We look for the pressure that brings the density of TaNb2N3 (C2/m) to 10.935 g/cm³ (tolerance 0.020 g/cm³), using PBEsol in Quantum ESPRESSO 7.5. Runs are possible only at 0, 5, 10 and 15 GPa.

A run at 0 GPa opens the search with 10.765 g/cm³. The current result is too low. It is known that pressure raises the density. This points to 5 GPa, which gives 10.924 g/cm³. The result is close enough to the target of 10.935 g/cm³. The search stops here.